A maximum gap near the Fermi level of 0.8 eV, to within 0.1 eV, is sought among 13 silicon-doped crystals. Each candidate in turn is calculated with PBE in VASP 6.6.1.

The table below gives the distance to the site's neighbours of each candidate, taken from earlier calculations.

```
candidate	crystal structure	defect	mean distance to neighbours (Å)
OsSb2	Pnnm	Si-doped, cell of 24 atoms	2.7978
Al2Ga3As2P3	Cm	Si-doped, cell of 30 atoms	2.4230
C	diamond	Si-doped, cell of 54 atoms	1.7317
Ga7Te10	R32	Si-doped, cell of 34 atoms	2.5949
HfGeO4	Cmmm	Si-doped, cell of 24 atoms	1.8565
Ga3AlAs4	Amm2	Si-doped, cell of 32 atoms	2.4388
Al2GaN3	Cm	Si-doped, cell of 24 atoms	1.7980
Zn2GeSnO6	R3	Si-doped, cell of 40 atoms	1.8500
AlGa2AsP2	P3m1	Si-doped, cell of 24 atoms	2.4203
Ba2TaAlO6	P4/mmm	Si-doped, cell of 40 atoms	1.8778
ZrTiO4	I-4m2	Si-doped, cell of 30 atoms	1.8399
GaInN2	P-4m2	Si-doped, −2% biaxial strain in the (001) plane, cell of 32 atoms	1.7973
Al2O3	C2/m	Si-doped, cell of 30 atoms	1.6878
```

Previous work on silicon-doped crystals shows that a larger distance to the site's neighbours usually goes with a smaller maximum gap near the Fermi level. Within silicon-doped crystals, this serves as a guide when choosing which candidate to calculate.

The first candidate is Si-doped Al2GaN3, with a maximum gap near the Fermi level of 2.8 eV. This is too high, so the next candidate has a larger distance to the site's neighbours: Si-doped Al2Ga3As2P3, with 2.4230 Å. It gives 1.3 eV. A linear estimate based on the last two results puts the required distance to the site's neighbours at about 2.6313 Å. The nearest candidate left is Si-doped Ga7Te10, with 2.5949 Å, and the calculation gives 0.8 eV. Si-doped Ga7Te10 meets the target with 0.8 eV.